## A search among crystals of space group Pmn2_1 that contain platinum for a specified density of states near the Fermi level

This brief records a search among 12 crystals of space group Pmn2_1 that contain platinum for a density of states near the Fermi level of 0.666 states/eV per atom (tolerance 0.010 states/eV per atom). Each candidate is calculated in turn with Quantum ESPRESSO at the PBEsol level.

Previous calculations give the following mean nearest-neighbour distances for the candidates.

```
candidate,mean nearest-neighbour distance (Å)
ZrPtSi2,2.5701
PtIrSiGe,2.4319
PdPtGe2,2.4829
TiAl2Pt,2.6838
NiPtGe2,2.4157
ZrPtGe2,2.5853
TiPtGe2,2.5594
PdPtSn2,2.6570
PtIrSi2,2.3999
TiPtSi2,2.5403
InPt2As,2.5692
Pt2SiGe,2.4550
```

Previous calculations on crystals of space group Pmn2_1 that contain platinum show that a higher density of states near the Fermi level is mostly found together with a larger mean nearest-neighbour distance. The next candidate is chosen with this in mind.

The first result, for PdPtSn2, is 0.247 states/eV per atom.

The value lies below the target. Moving to a larger mean nearest-neighbour distance, the next choice is TiAl2Pt (mean nearest-neighbour distance: 2.6838 Å), with the result 0.667 states/eV per atom.

This crystal therefore meets the requirement, and the search concludes after two runs.